This search looks for a crystal with a volume per atom of 45.84 Å³, within 1.00 Å³, among 9 crystals that contain strontium. Each candidate in turn gets an r2SCAN calculation in the unnamed plane-wave code. The following table gives the mean atomic mass of the candidates, known before the search.

```json
[
  {"candidate": "SrO", "structure": "zinc blende", "mean atomic mass (u)": 51.81},
  {"candidate": "SrCo2As2", "structure": "I4/mmm", "mean atomic mass (u)": 71.07},
  {"candidate": "Sr3Y", "structure": "Cu3Au type", "mean atomic mass (u)": 87.94},
  {"candidate": "SrVO3", "structure": "cubic perovskite", "mean atomic mass (u)": 37.31},
  {"candidate": "KSrZrSbO6", "structure": "F-43m", "mean atomic mass (u)": 43.57},
  {"candidate": "Sr2TeS", "structure": "P4/mmm", "mean atomic mass (u)": 83.72},
  {"candidate": "Sr2TeSe", "structure": "R-3m", "mean atomic mass (u)": 95.45},
  {"candidate": "Sr2C", "structure": "antifluorite", "mean atomic mass (u)": 62.42},
  {"candidate": "NaSrI3", "structure": "cubic perovskite", "mean atomic mass (u)": 98.26}
]
```

Earlier results for crystals that contain strontium show that those with a higher mean atomic mass mostly have a larger volume per atom. This guides the choice of the next candidate.

1. The first candidate is SrO, with a volume per atom of 21.77 Å³.
2. The result lies below the target. We move to a higher mean atomic mass and take Sr3Y (87.94 u), which yields 49.28 Å³.
3. Joining the last two results by a straight line gives a mean atomic mass of roughly 83.42 u. We take Sr2TeS (83.72 u), the nearest candidate left, and obtain 32.95 Å³.

This concludes the search with no crystal found. The data collected so far, together with the rule that steers the search, require mean atomic mass between 83.72 u and 87.94 u for a crystal at 45.84 Å³. None of the remaining candidates meets this condition. The closest case is that of Sr3Y, at 49.28 Å³, and the search stops after three runs.